# Tuning the band gap of Na3LiS4 (P-3m1) by biaxial strain in the (0001) plane

The task in this entry is to find the biaxial strain in the (0001) plane at which the band gap of Na3LiS4 (P-3m1) comes to 2.33 eV, with a tolerance of 0.01 eV. I use HSE06@PBE in GPAW. Before these calculations I relaxed the crystal structures with a different method, PBEsol. Calculations can be done at -2.4, -1.2, 0, +1.2 and +2.4 % and at no other settings.

At 0 % the result is 2.38 eV.

That is too high, and one run does not show which way to go, so I make a second run at -2.4 %. It gives 2.26 eV.

On a straight line through the last two runs the target lies at about -1.0 %, so I go to -1.2 %, the nearest setting on offer. It gives 2.33 eV.

This meets the target of 2.33 eV within the tolerance, so no further run is needed.